A screen of phosphorus-doped crystals for a chosen substitution energy

Among 12 phosphorus-doped crystals, we looked for one with a substitution energy of 1.16 eV, within 0.10 eV. The substitution energy was calculated with r2SCAN+rVV10 in the unnamed code, candidate by candidate. Each candidate had a change in volume per atom from previous calculations. These values are listed below.

| candidate | crystal structure | defect | change in volume (%) |
|---|---|---|---|
| Si5Sn | P3m1 | P-doped, cell of 24 atoms | −0.67 |
| Cu2ZnSnS4 | I-42m | P-doped, cell of 32 atoms | −1.82 |
| AgSbS | Pnma | P-doped, cell of 24 atoms | −0.53 |
| Ga2In2TeSe3 | Cm | P-doped, +1% biaxial strain in the (100) plane, cell of 32 atoms | −1.67 |
| Si2Ge | P3m1 | P-doped, cell of 54 atoms | −0.47 |
| Y4HfN5 | I4/m | P-doped, cell of 30 atoms | 3.60 |
| SrBi2O4 | C2/m | P-doped, cell of 28 atoms | 10.66 |
| ZnHgS2 | P3m1 | P-doped, cell of 36 atoms | −0.09 |
| Ti2AlN | P6_3/mmc | P-doped, cell of 32 atoms | 3.61 |
| WMo3Te7Se | P3m1 | P-doped, cell of 48 atoms | −0.79 |
| Nb2FePtSn2 | I-42d | P-doped, cell of 24 atoms | −1.90 |
| NbMo3C2N2 | P3m1 | P-doped, cell of 32 atoms | 2.76 |

We relied on a trend seen in phosphorus-doped crystals. Where the change in volume per atom was larger, the substitution energy was mostly higher too. The next candidate was picked on that basis.

A first calculation on P-doped Si5Sn gave a substitution energy of 0.41 eV. The result was below the target. We chose P-doped ZnHgS2, whose change in volume per atom was larger at −0.09 %. It gave 1.74 eV. Above the target. A crystal with a smaller change in volume per atom was needed. We took P-doped AgSbS (−0.53 %), which gave 1.16 eV. This was the one. It met the target of 1.16 eV, and the search ended after three runs.